We seek the pressure at which SnSiO4 (P2_1/c) has a band gap of 2.2 eV, to within 0.1 eV, and we use LDA in GPAW to find it. The crystal structures used here come from an earlier relaxation with PBEsol. Our calculations admit no settings other than 0, 2, 4 and 8 GPa.

A first calculation at 0 GPa returns 1.8 eV. An extreme setting starts the search, and its result falls short of the target. This leaves candidates on one side only. Among them, 2 GPa comes next and gives 1.9 eV. From a linear estimate through the last two points, the target lies at about 8.0 GPa. At 8 GPa, the closest available setting, the calculation gives 2.2 eV. With this value inside the tolerance, the search stops. It takes three runs in all.